The search covers 13 crystals that contain lithium. Sought: a maximum zone-centre phonon frequency without LO shift of 403.18 cm⁻¹ within 10.00 cm⁻¹, calculated with MACE-MPA-0 in MACE, one candidate per run.

Volume per atom of each candidate, from earlier calculations:

```
candidate          volume per atom (Å³)
LiTiO3 (P4mm)                     11.95
CsLiTa2O6 (Amm2)                  13.71
Li4CdRh2Pb (R3m)                  16.27
Li2NbBiO6 (R-3)                   11.90
LiAuO (Fddd)                      13.17
Li3P (P6_3/mmc)                   14.79
CsLiBi2O6 (R3)                    15.69
Li2LaCd (Heusler)                 23.48
NaLiCo2O4 (P2/m)                   9.22
LiAlTe2 (R3m)                     30.15
NaLiCu2O4 (P-1)                   11.08
LiAl (Fd-3m)                      15.95
Li4AlCu2Ag (R-3m)                 14.27
```

Earlier results for crystals that contain lithium show that a larger volume per atom mostly goes with a lower maximum zone-centre phonon frequency without LO shift. This guides the choice of the next candidate.

First candidate: LiAl, with a maximum zone-centre phonon frequency without LO shift of 353.21 cm⁻¹.

Being below the target, this result points to a crystal with a smaller volume per atom. Li4AlCu2Ag, whose volume per atom is 14.27 Å³, gives 402.96 cm⁻¹.

This crystal is the one sought. Search complete.